## The band gap of crystals that contain scandium and a search for a target value

The task: among 11 crystals that contain scandium, find one whose band gap is 2.328 eV, within 0.090 eV. We run PBE in CP2K for one crystal at a time. The structures used here come from an earlier relaxation with PBEsol.

We do not need to calculate the mean atomic mass. It is known for all candidates:

| candidate | structure | mean atomic mass (u) |
|---|---|---|
| Sc5Al2InN8 | Cmm2 | 31.6 |
| Sc6Al3Ga2BN12 | P31m | 27.9 |
| Sc5GaN6 | P-3m1 | 31.5 |
| Sc2InN3 | P-3m1 | 41.1 |
| ScHfMn4 | F-43m | 73.9 |
| ScHfCo4 | F-43m | 76.5 |
| ScGa2Cu3O6 | C2/m | 39.3 |
| YSc3O6 | R3 | 32.0 |
| ScGaIn2O6 | P-3m1 | 44.0 |
| ScZr3 | Cu3Au type | 79.7 |
| La2ScRuO6 | P4/mmm | 52.0 |

To choose, we use what earlier results show for crystals that contain scandium. Those with a higher mean atomic mass mostly have a smaller band gap. We start with ScHfCo4. The result is 0.000 eV. Too low. The next candidate should have a lower mean atomic mass. We choose Sc2InN3, whose mean atomic mass is 41.1 u, and get 1.026 eV. We are below the target. So we look for a lower mean atomic mass. Sc6Al3Ga2BN12, at 27.9 u, gives 2.292 eV. It meets the target within the tolerance. We have found our crystal.